For ZrHf2SiC2 (P3m1), the biaxial strain in the (0001) plane giving a mean nearest-neighbour distance of 2.336 Å within 0.002 Å is sought by calculation (PET-OMat-S, UPET). Available settings for the runs: -3.6, -2.4, -1.2 and 0 %. No other values can be run.

First run at 0 %: 2.369 Å.
Value too high at this point. Because stretching a crystal usually moves its atoms apart, the correction points toward -1.2 %. Run at -1.2 %: 2.357 Å.
From a linear estimate through the last two points, the target lies at about -3.3 %. The nearest setting available is -3.6 %, which gives 2.337 Å.
That meets the target 2.336 Å within tolerance. Search stopped after three runs.